Here, 11 crystals of space group P3m1 that contain nitrogen are candidates, and the task is to find one whose estimated Vickers hardness is 16.14 GPa, within 0.60 GPa. Estimated Vickers hardness is calculated for each in turn with PBE in VASP.

Earlier calculations give the bulk modulus for each candidate, as listed below.

```
candidate  bulk modulus (GPa)
AlIn3N4                 134.3
B2PN                    213.9
Al3AsPN                  89.2
B3P2N                   189.7
B4AsPN2                 195.6
Al2GaAs2N                80.7
Al3P2N                   97.5
Ga3AlN4                 177.0
AlGa2N3                 178.7
Al3PN2                  124.5
GaAlN2                  183.4
```

In earlier results for crystals of space group P3m1 that contain nitrogen, crystals with a higher bulk modulus mostly show a higher estimated Vickers hardness, and the candidates are chosen accordingly.

For the first candidate, B2PN, the result is 27.97 GPa. AlIn3N4 follows, as its bulk modulus of 134.3 GPa is lower and the last result was too high. The result is 9.08 GPa. The last two results, joined by a straight line, suggest a bulk modulus near 164.0 GPa. Next is Ga3AlN4 (177.0 GPa), the closest remaining, with 16.34 GPa. Here the result falls within the tolerance, identifying this crystal as the one looked for.